Calculations with PBE, performed in SIESTA, are used to determine the pressure at which SrMnSi2 (I4/mmm) attains a maximum atomic spin moment of 2.26 μB, within 0.01 μB. Calculations can be carried out only at the following settings: 0, 2, 4 and 8 GPa.

At 4 GPa, the first run yields 2.21 μB.

Since the value is too low and its dependence on the setting is not yet known, a further run is made at 2 GPa. It gives 2.26 μB.

This result lies within the tolerance, and the search ended.